Matching a desired band gap within crystals of three elements

Calculations with LDA in Quantum ESPRESSO were performed for one candidate at a time, in order to identify among 8 crystals of three elements one whose band gap is 3.52 eV, within 0.09 eV. Before the present calculations, all structures had been relaxed using PBEsol. The following table gives the known mean atomic mass of every candidate.

| candidate | mean atomic mass (u) |
|---|---|
| HfSi2N4 (R3m) | 42 |
| MgTiO3 (R-3) | 24 |
| NbCo2Ru (P4/mmm) | 78 |
| SrTiO3 (R3m) | 37 |
| TiWO4 (I-4m2) | 49 |
| BaNiO3 (P6_3mc) | 49 |
| Ca3AsCl3 (Pm-3m) | 43 |
| InAuTe2 (P3m1) | 142 |

For crystals of three elements, earlier results indicate that the band gap is mostly smaller where the mean atomic mass is higher. This was taken into account when the candidates were chosen.

1. A value of 1.05 eV was obtained for the first candidate, BaNiO3.
2. Too low a result led to the choice of a crystal with a lower mean atomic mass, namely MgTiO3 (24 u), which yielded 3.57 eV.

With 3.57 eV, MgTiO3 lies within the tolerance of the target. The search required two runs.